### Picking a crystal by its band gap from crystals of space group C2/m

Suppose we need a band gap of 1.82 eV, within 0.04 eV, and have 16 crystals of space group C2/m to choose from. Using LDA in GPAW 26.7.0, we calculate the band gap of one candidate after another. Before these calculations, the structures had been relaxed with a different method, r2SCAN+D3(BJ). For guidance we use the mean atomic mass, which is known for all candidates:

```json
[
  {"candidate": "Ga2In4Se9", "mean atomic mass (u)": 87.3},
  {"candidate": "In4Se3S", "mean atomic mass (u)": 91.0},
  {"candidate": "ZrHf2Se2S4", "mean atomic mass (u)": 81.6},
  {"candidate": "ZnPS3", "mean atomic mass (u)": 38.5},
  {"candidate": "TeI", "mean atomic mass (u)": 127.2},
  {"candidate": "TeBr", "mean atomic mass (u)": 103.8},
  {"candidate": "TaPt2Te6", "mean atomic mass (u)": 148.5},
  {"candidate": "TiSn2Se2S4", "mean atomic mass (u)": 63.5},
  {"candidate": "ZrSnS4", "mean atomic mass (u)": 56.4},
  {"candidate": "Hf2Te3S", "mean atomic mass (u)": 128.6},
  {"candidate": "Hf2SnS6", "mean atomic mass (u)": 74.2},
  {"candidate": "TeCl", "mean atomic mass (u)": 81.5},
  {"candidate": "InS", "mean atomic mass (u)": 73.4},
  {"candidate": "AlSe", "mean atomic mass (u)": 53.0},
  {"candidate": "NbBr4", "mean atomic mass (u)": 82.5},
  {"candidate": "Ga2GePbTe2", "mean atomic mass (u)": 112.4}
]
```

For crystals of space group C2/m, earlier results suggest that the band gap is mostly smaller when the mean atomic mass is higher. We let this guide the search.

The first candidate is Ga2In4Se9, with a band gap of 0.44 eV. The result is below the target, so we move to a lower mean atomic mass. The crystal ZnPS3, at 38.5 u, gives 1.84 eV. That is close enough to the target of 1.82 eV, so this crystal is the answer.